Among 11 crystals of space group Pmn2_1, which one has a minimum direct gap of 5.9 eV, within 0.1 eV? PBE calculations in the unnamed plane-wave code are run for one candidate at a time. Known formation energy, taken from earlier calculations, per candidate:

```
candidate   formation energy (eV/atom)
ZnSiO3                          -2.073
GaAlAs2                         -0.418
GaAlSb2                         -0.165
PbSO4                           -1.432
CaSO4                           -2.162
GaAlP2                          -0.533
Li2MgSiS4                       -1.187
HfTiNi2Sn2                      -0.572
FeTeS                           -0.268
ScCuS2                          -1.118
OsSbP                           -0.219
```

For crystals of space group Pmn2_1, earlier results indicate that the minimum direct gap is mostly smaller where the formation energy is higher. The search uses this to decide which candidate to try.

Run 1 is GaAlP2. Its minimum direct gap comes out as 1.6 eV. The result is below the target. CaSO4 has a lower formation energy (-2.162 eV/atom) and is tried next. It gives 5.9 eV. This crystal meets the target. Done.